Finding the thickness of a film with (100) faces at which Mg5Te3Se2 (C2/m) reached a chosen mean nearest-neighbour distance

I wanted to know at which thickness of a film with (100) faces the mean nearest-neighbour distance of Mg5Te3Se2 (C2/m) would come to 2.7426 Å, within 0.0020 Å. This was worked out with CHGNet 0.3.0 calculations in the chgnet package. The only settings at which runs could be carried out were 4.6, 9.2, 13.7 and 18.3 Å.

At 18.3 Å, the first calculation gave 2.7785 Å. The value from the first run was too high, and that run had been made at one end of the range of settings. This left only settings on one side, and of these 13.7 Å was run next, giving 2.7767 Å. The direction was right but the step was too small. A run further on, at 9.2 Å, gave 2.7600 Å. Since the last step moved toward the target without reaching it, the next run was made further on, at 4.6 Å, and gave 2.7431 Å. As this was close enough to 2.7426 Å, the search was finished.